Si3GeO8 (C2/m): the biaxial strain in the (100) plane that gives a chosen volume per atom

At which biaxial strain in the (100) plane does the volume per atom of Si3GeO8 (C2/m) reach 8.37 Å³, within 0.01 Å³? Calculations with CHGNet 0.3.0 in the chgnet package answer this. Calculations can be done at -1, -0.5, 0, +0.5 and +1 % and at no other setting.

At 0 %, the first run gives 8.45 Å³.
It is known that stretching a crystal usually gives it more volume. With the current value too high, the search continues at -1 %, which yields 8.37 Å³.
This agrees with 8.37 Å³ to within the tolerance, and the search is complete.